The question here is at which biaxial strain in the (0001) plane the in-plane stress of In2AsP (R3m) reaches −1.636 GPa, within 0.300 GPa. I answered it with PET-OMat-S calculations in UPET 0.3.1. I could run the calculations only at the following settings: -3, -1.5, +1.5 and +3 %.

A first run at −3 % resulted in −3.707 GPa. It is known that more stretching needs more tensile stress. Because the current value was too low, this pointed to +1.5 % as the next setting, and the run there gave 1.679 GPa.

According to a linear estimate, the target lies at about −1.3 %. The run at −1.5 %, as close to this as the settings allow, gave −1.762 GPa. The result meets the target of −1.636 GPa within the tolerance, which ended the search after three runs.

For reference, every run mentioned in this article appears in the table below, in the sequence in which it was made.

```
strain (%)  in-plane stress (GPa)
−3                         −3.707
1.5                         1.679
−1.5                       −1.762
```